The aim is to find the biaxial strain in the (0001) plane at which the minimum direct gap of AlGa3Cu4O8 (P-3m1) reaches 1.53 eV, within 0.01 eV. Calculations with PBE in Quantum ESPRESSO 7.5 answer this. Each calculation must use one of the settings -2.4, -1.2, 0, +1.2 and +2.4 %. Settings outside this list are not available.

At -2.4 %, the result is 1.76 eV. The first run was made at an extreme setting. Its result was too high. This left only the settings on one side as candidates. The next choice was 0 %, which gave 1.66 eV.

A straight line through the last two runs reaches the target at about +3.1 %. The nearest available setting is +2.4 %, which gives 1.53 eV. The target was 1.53 eV, and this result lies within the tolerance. The search therefore ends.